## Finding the strain along [010] under uniaxial stress at which GaGeSnSb3Te8 (Pm) reaches a given density

In this exercise, the strain along [010] under uniaxial stress is varied until the density of GaGeSnSb3Te8 (Pm) equals 6.807 g/cm³ within 0.005 g/cm³. The values are calculated with LDA using CP2K. Only the settings -2.4, -1.2, 0, +1.2 and +2.4 % may be used for runs. Intermediate values are not accessible.

At −2.4 %, the initial run gives 6.864 g/cm³. As the value found so far is too high and stretching a crystal usually lowers its density, the search continues with −1.2 %. The result at this setting is 6.835 g/cm³. A straight line through the last two runs reaches the target at about 0.0 %. The nearest available setting is 0 %, which gives 6.806 g/cm³. This value is close enough to 6.807 g/cm³, and the search is complete after three runs.